The task is to find, among 11 crystals of two elements, one with a heat capacity at 300 K of 24.51 J/(K·mol of atoms) to within 0.30 J/(K·mol of atoms). I run PET-OMAD-S in UPET for one candidate after another.

Below, each candidate is listed with its mean atomic mass, which I already have.

```
candidate,mean atomic mass (u)
PdPt (P4/mmm),150.8
BaSe (rock salt),108.2
BaO (NiAs type),76.7
OsO2 (rutile),74.1
BeS (zinc blende),20.5
TiPd3 (Cu3Au type),91.8
SiSn (P3m1),73.4
ScN (rock salt),29.5
CaSi2 (R-3m),32.1
SiGe7 (P-43m),67.1
VAs (NiAs type),62.9
```

I choose the next candidate using a trend seen earlier for crystals of two elements: where the mean atomic mass is higher, the heat capacity at 300 K is mostly higher as well.

I start with OsO2, which gives 18.08 J/(K·mol of atoms). That is too low, so I take a crystal with a higher mean atomic mass next: PdPt, whose mean atomic mass is 150.8 u. It gives 24.56 J/(K·mol of atoms). With this crystal the search is complete after two runs.